Problem: at which biaxial strain in the (111) plane does the strain normal to the plane of Ru (fcc) reach 0.577 %, to within 0.050 %? This is answered by calculations with PBEsol in SIESTA. We may carry out runs at -1, -0.5, +0.5 and +1 % and at no intermediate or additional settings.

Starting at −0.5 %, the calculation gives 0.280 %. The current result is too low. Given that a crystal that is stretched in a plane usually gets thinner across it, −1 % is the sensible next choice, and it yields 0.561 %. The result agrees with the target of 0.577 % within the tolerance, so no further runs are needed.